Which of 15 crystals of the NiAs type has a lattice parameter a of 3.9269 Å, within 0.0500 Å? Calculations in SevenNet 0.13.0 with SevenNet-l3i5 answer this, one candidate after another.

The following table gives one known value per candidate, the mean atomic mass.

| candidate | mean atomic mass (u) |
|---|---|
| CrAs | 63.5 |
| ScN | 29.5 |
| MnSe | 67.0 |
| NiBi | 133.8 |
| IrPb | 199.7 |
| TiO | 31.9 |
| NbN | 53.5 |
| MnS | 43.5 |
| InP | 72.9 |
| FeSi | 42.0 |
| TiSe | 63.4 |
| CdS | 72.2 |
| InN | 64.4 |
| CrSb | 86.9 |
| TiS | 40.0 |

Earlier results for crystals of the NiAs type help here. In them, mean atomic mass and lattice parameter a mostly increase together. The choice of candidate follows from this.

1. MnS is the first candidate. It gives a lattice parameter a of 3.6798 Å.
2. The result is too low. The search moves to a higher mean atomic mass. The next candidate is MnSe, at 67.0 u. It yields 3.8560 Å.
3. Drawing a straight line through the two latest results gives a mean atomic mass of about 76.5 u. The nearest candidate left is InP, with a mean atomic mass of 72.9 u. Its result is 3.8983 Å.

The result lies within the tolerance. So this is the crystal sought.